Selecting from crystals of space group P6_3/mmc that contain oxygen by their electronic permittivities

This section searches 10 crystals of space group P6_3/mmc that contain oxygen for one with an electronic permittivity of 4.629, to within 0.100. Candidates are calculated one at a time with r2SCAN+D3(BJ)-ATM in the unnamed code.

Earlier calculations provide the band gap of each candidate, and the table below summarises them.

```
candidate,band gap (eV)
ScAuO2,2.23
LaAgO2,3.33
YCuO2,2.97
CuScO2,2.57
LiScO2,4.38
RbScO2,1.57
AlCuO2,2.29
LiO,2.86
LaCuO2,2.75
LiNbO2,1.85
```

Earlier results for crystals of space group P6_3/mmc that contain oxygen indicate that a larger band gap mostly goes together with a lower electronic permittivity. The choice of candidates was based on this.

Starting with LiO, the calculated electronic permittivity is 2.890. As this is below the target, the next candidate is LiNbO2, whose band gap of 1.85 eV is smaller. Its calculation yields 8.264. A straight line through the last two results puts the target at a band gap of about 2.53 eV. Of the remaining candidates, CuScO2 comes nearest, with 2.57 eV, and it gives 5.520. By a linear estimate from the last two runs, the target lies at a band gap of about 2.80 eV. The calculation for the nearest remaining candidate, LaCuO2 with 2.75 eV, gives 4.583. This crystal therefore meets the target of 4.629, and no further candidates need to be examined.